Finding a crystal with a target longitudinal speed of sound among crystals of space group P3m1

We search among 11 crystals of space group P3m1 for a crystal with a longitudinal speed of sound of 6.675 km/s, within 0.200 km/s. We calculate the longitudinal speed of sound for one candidate at a time with PBEsol in the unnamed plane-wave code. Earlier calculations provide the mean nearest-neighbour distance of each candidate, listed in the following table.

```
candidate   mean nearest-neighbour distance (Å)
TiNb2SiC4                                1.9881
Ti3AlN4                                  1.9330
In3NiPd                                  2.6785
AlGaSbP                                  2.4386
Ti3VAl2N2                                2.2184
RbK2Nb3O9                                2.0707
Ta2VMoC2                                 2.1102
CdSn2Se2S                                2.8544
Si2Ge2SnC                                2.1886
HfNbCN                                   2.2213
Zn2Hg2SeS3                               2.4234
```

The choice of candidates follows a trend seen in earlier results for crystals of space group P3m1. In these, a larger mean nearest-neighbour distance usually comes with a lower longitudinal speed of sound.

We start with In3NiPd and obtain a longitudinal speed of sound of 4.395 km/s.

To bring the value up, we move to HfNbCN, which has a smaller mean nearest-neighbour distance (2.2213 Å). Its result is 6.813 km/s.

The value matches the target of 6.675 km/s within the tolerance, so this crystal ends the search after two runs.